**Search for a target shear modulus among crystals that contain mercury**

Among 14 crystals that contain mercury, the one with a shear modulus of 20 GPa, within 1 GPa, is sought. Candidates are calculated one after another with PET-OMat-S, using UPET.

Earlier calculations give the following values of mean nearest-neighbour distance for the candidates.

\begin{tabular}{lr}
\hline
candidate & mean nearest-neighbour distance (Å) \\
\hline
Be2CdHgS4 (P3m1) & 2.26 \\
MgHgTe2 (I-42d) & 2.84 \\
Hg5Te2S3 (I-4m2) & 2.69 \\
Cd4HgTe5 (Imm2) & 2.87 \\
MgHfHg6 (P-6m2) & 3.04 \\
Hg2SeS (R-3m) & 2.83 \\
K3NaHg8 (P3m1) & 3.33 \\
MnHgS2 (P-4m2) & 2.47 \\
Hg3Pt3Sn2 (Pm) & 2.76 \\
HgGeB2C (Pmn2\_1) & 1.95 \\
Mg5Hg2TeS6 (R3m) & 2.51 \\
CdHgSeS (Ima2) & 2.62 \\
Zn4Hg2SeS5 (P3m1) & 2.41 \\
Ac4CdHgGe2 (R-3m) & 3.44 \\
\hline
\end{tabular}

In selecting candidates, use was made of the observation that crystals that contain mercury with a larger mean nearest-neighbour distance mostly have a lower shear modulus, according to earlier results.

The search begins with HgGeB2C, which gives 37 GPa. The result lies above the target, so Hg2SeS, whose mean nearest-neighbour distance is larger at 2.83 Å, is calculated next. It yields 21 GPa. This crystal is therefore the one sought.